### A wanted formation energy among crystals of four elements

One candidate at a time, PBEsol calculations in GPAW 26.7.0 give the formation energy of 10 crystals of four elements until one reaches -0.373 eV/atom, within 0.050 eV/atom. The mean atomic mass is already known for every candidate:

| candidate | mean atomic mass (u) |
|---|---|
| Zn4SiGeO8 (P3m1) | 35 |
| TiTaAlRu (Pmmm) | 89 |
| Cs2Pb2IBr5 (Cmmm) | 121 |
| ZnNiAuRh (F-43m) | 106 |
| LaSc4InN6 (C2/m) | 43 |
| Li2InBiS4 (C2/m) | 58 |
| Ba2SrTi3O9 (Amm2) | 43 |
| Lu6ZnPbC2 (P4/mmm) | 135 |
| SnPbPBr (P2/m) | 109 |
| PdPtSiGe (Cc) | 101 |

The choice rests on earlier results for crystals of four elements. There, the formation energy is mostly higher where the mean atomic mass is higher.

First up: PdPtSiGe. Result: -0.598 eV/atom. Too low. A crystal with a higher mean atomic mass comes next: SnPbPBr, at 109 u. It gives -0.366 eV/atom. Done in two runs: this crystal is the one that was looked for.